The task is to find the biaxial strain in the (001) plane at which the minimum direct gap of TiO2 (P4_2/mnm) reaches 1.88 eV, within 0.01 eV. This is determined by calculations with PBE in GPAW 26.7.0. Only the settings -1.2, 0, +1.2 and +2.4 % can be run.

The search starts at +2.4 %, with a result of 1.93 eV. Starting from an end setting gave a result that is too high. The search therefore proceeds in the one direction left open, to 0 %, where the result is 1.85 eV. A straight line through the last two points meets the target at about +0.9 %, so the next run is at +1.2 %, the nearest available setting. It gives 1.88 eV. The deviation from the target is within the tolerance, which ends the search.